We search 13 crystals that contain fluorine for one with a band gap of 9.237 eV to within 0.300 eV. Candidates are calculated one after another using PBE0@PBE in GPAW 26.7.0. The crystal structures had been relaxed with PBE before these calculations.

As a guide, the known values of the mean atomic mass are listed below for each candidate.

\begin{tabular}{lrr}
\hline
candidate & structure & mean atomic mass (u) \\
\hline
Rb2SnF6 & P-3m1 & 44.8 \\
CaAgOF & P4/nmm & 45.7 \\
BaCdBiF & P4/nmm & 119.4 \\
Cs3TeF & Pm-3m & 109.1 \\
CsKGaAgF6 & F-43m & 46.4 \\
YF3 & Pnma & 36.5 \\
CaMgF4 & Pmn2\_1 & 23.4 \\
Sr2NF & R-3m & 52.1 \\
AgBF4 & Cmcm & 32.4 \\
Cs3RbF4 & Cmmm & 70.0 \\
CaZnI2F2 & R-3m & 66.2 \\
Cs2GeF6 & Fm-3m & 50.3 \\
SrMgF4 & Cmc2\_1 & 31.3 \\
\hline
\end{tabular}

In crystals that contain fluorine, as earlier results show, those with a higher mean atomic mass mostly have a smaller band gap. The search is directed accordingly.

The first candidate is CaAgOF, with a band gap of 2.173 eV. Since the result is too low, the next candidate should have a lower mean atomic mass. We choose CaMgF4, with 23.4 u, and obtain 9.329 eV. This crystal matches the target of 9.237 eV within the tolerance and is the one that was looked for.